Which of the 14 crystals of space group Cm has a volume per atom within 0.70 Å³ of 23.92 Å³? I calculated the candidates in turn with r2SCAN, using the unnamed code. The mean atomic mass is already known for all candidates:

| candidate | mean atomic mass (u) |
|---|---|
| MgCdTeS | 74.09 |
| Mg2ZrTi3O10 | 27.71 |
| Si5GeSn2 | 56.31 |
| Ga4Sb2AsP | 78.54 |
| HfTa2Nb2C5 | 78.63 |
| TiWO4 | 49.28 |
| WMoSiGe3 | 87.63 |
| Al3Ga3AsP5 | 43.33 |
| MgInAgSe3 | 80.65 |
| TiSi3C4 | 22.52 |
| Na4Mg4Sb3P | 48.79 |
| Ti2WMoO8 | 41.96 |
| AlInO3 | 37.96 |
| Cu2HgSnTeSeS2 | 89.64 |

Among crystals of space group Cm, a higher mean atomic mass has generally gone together with a larger volume per atom in earlier results. The selection here is guided accordingly. The first candidate is MgCdTeS, with a calculated volume per atom of 28.63 Å³. The value is too high. Moving to a lower mean atomic mass, the next candidate was TiWO4, with 49.28 u, and it gave 12.42 Å³. Too low, so Si5GeSn2 was next, as its mean atomic mass of 56.31 u is higher. The result was 23.74 Å³. The result agrees with 23.92 Å³, which identifies this crystal as the one sought.